Calculations with PBE in GPAW 26.7.0 are made for one candidate at a time, to find which of 10 crystals of two elements has a minimum direct gap of 3.754 eV within 0.300 eV. Relaxation of the structures had been carried out beforehand with r2SCAN. For every candidate, the mean atomic mass is already available, as listed below.

| candidate | structure | mean atomic mass (u) |
|---|---|---|
| TiO2 | Pbcn | 26.6 |
| PtS | P4_2/mmc | 113.6 |
| BN | zinc blende | 12.4 |
| CO2 | C222_1 | 14.7 |
| Au2O3 | Fdd2 | 88.4 |
| SnO2 | P6_3/mmc | 50.2 |
| PbS | P6_3mc | 119.6 |
| SiO2 | I-42d | 20.0 |
| Bi2Se3 | Pnma | 131.0 |
| GeTe | R3m | 100.1 |

For crystals of two elements, a higher mean atomic mass has mostly been found together with a smaller minimum direct gap. The next candidate is chosen on this basis. For PtS, taken first, the minimum direct gap is found to be 0.385 eV. The value lies below the target. The next candidate, SnO2, has a lower mean atomic mass (50.2 u) and yields 1.479 eV. This is too low, so a crystal with a lower mean atomic mass is taken next: CO2, with 14.7 u. It gives 7.200 eV. From a linear estimate through the last two results, the target corresponds to a mean atomic mass of about 36.1 u. The closest remaining candidate is TiO2, with 26.6 u, which yields 2.557 eV. The last two results, joined by a straight line, suggest a mean atomic mass of about 23.5 u. Among those left, SiO2 (20.0 u) is closest, and it gives 5.936 eV. The search ends without a match. The mean atomic mass of the wanted crystal is placed between 20.0 u and 26.6 u by the results so far and by the rule that guided the search. None of the candidates not yet tried lies in that range. Closest was TiO2, at 2.557 eV.